## Setting the minimum direct gap of AlInAs2 (P-4m2) through the biaxial strain in the (001) plane

The question here is at which biaxial strain in the (001) plane the minimum direct gap of AlInAs2 (P-4m2) reaches 1.290 eV, within 0.006 eV. I answered it with G0W0@PBE calculations in VASP. The structures used here come from an earlier relaxation with PBEsol, not with the method used for these values. I should say that runs are possible at -1, 0, +1 and +2 % and at nothing in between.

Starting at 0 %, the result was 1.371 eV. That is too high, and from one run alone it isn't clear which way to go, so the second run was at +1 %. It gave 1.332 eV.

A linear estimate from the last two runs gives about +2.1 %. The next run was therefore at +2 %, the nearest available setting, with a result of 1.289 eV. This result is close enough to 1.290 eV, so no further runs are needed. The search took three runs in total.